## Target lattice parameter a for CdSe (wurtzite) through adjustment of the share of Cd replaced by Hg

The question here is at which share of Cd replaced by Hg the lattice parameter a of CdSe (wurtzite) reaches 4.2779 Å, within 0.0010 Å. We answer it with Stillinger-Weber calculations in LAMMPS. We can run the calculation at 0, 16.7, 66.7, 83.3 and 100 %, and at no other setting.

The first run, at 100 %, gives 4.3020 Å. Because the first run already sat at the end of the range and came out too high, every remaining setting lies on one side of it. We therefore continued with 83.3 % and obtained 4.2980 Å. We moved in the right direction, but not far enough. The next run is at 66.7 %, further on, and gives 4.2944 Å. The last step went the right way but not far enough, so we go on to 16.7 %. It gives 4.2818 Å. From the last two runs, a linear estimate gives about 1 %. At 0 %, the nearest available setting, the result is 4.2779 Å. With this result inside the tolerance, the search is complete. It took five runs in total.